Using FLEUR with LDA (VWN), candidates among 14 crystals that contain indium are calculated one by one until one has an effective electron mass of 0.06 mₑ, within 0.01 mₑ. Geometries come from an earlier relaxation with PBEsol.

Known minimum direct gap values for the candidates, from earlier calculations:

\begin{tabular}{lrr}
\hline
candidate & structure & minimum direct gap (eV) \\
\hline
LuGa2InO6 & R3 & 2.565 \\
Y2ScInN4 & R3m & 1.408 \\
ScAl2InN4 & R3m & 2.331 \\
YGa2InO6 & P-3m1 & 2.182 \\
ScInN2 & R-3m & 2.546 \\
YAlInN3 & P2\_1 & 2.204 \\
Sc3InN4 & R-3m & 1.555 \\
YInN2 & R-3m & 1.937 \\
Al4InN5 & R-3m & 3.259 \\
ScInN2 & R3m & 1.365 \\
Sc3Al2InN6 & P3m1 & 1.278 \\
LiInC & P6\_3/mmc & 0.355 \\
ScAlInN3 & P3m1 & 2.138 \\
AlIn3O6 & R3 & 1.819 \\
\hline
\end{tabular}

Guide for the choice: in earlier results for crystals that contain indium, minimum direct gap and effective electron mass mostly rise together. For YGa2InO6, taken first, the effective electron mass is 0.29 mₑ. Since the value is too high, a crystal with a smaller minimum direct gap is chosen next. This is ScInN2 (R3m), with 1.365 eV, and it gives 0.21 mₑ. To bring the value down, LiInC is chosen (minimum direct gap 0.355 eV, smaller). Result: 0.06 mₑ. That matches. Search done after three runs.